### Which biaxial strain in the (001) plane gives ZrTaPb2O6 (P4/mmm) the volume per atom we want?

For ZrTaPb2O6 (P4/mmm), the aim is a volume per atom of 13.534 Å³, within 0.020 Å³. The question is what biaxial strain in the (001) plane gets there, and WC calculations in SIESTA 5.4.2 answer it. Not every setting is open to calculation. Runs can be carried out at -2.25, -1.5, -0.75 and 0 % only.

The first run, at 0 %, gives 13.814 Å³. The result so far is too high, and physics points the way: stretching a crystal usually gives it more volume. Moving accordingly to −0.75 % gives 13.669 Å³. A linear estimate puts the target at about −1.45 %. With −1.5 % as the closest available setting, the calculation returns 13.530 Å³. That is within the tolerance, so the search ends after three runs.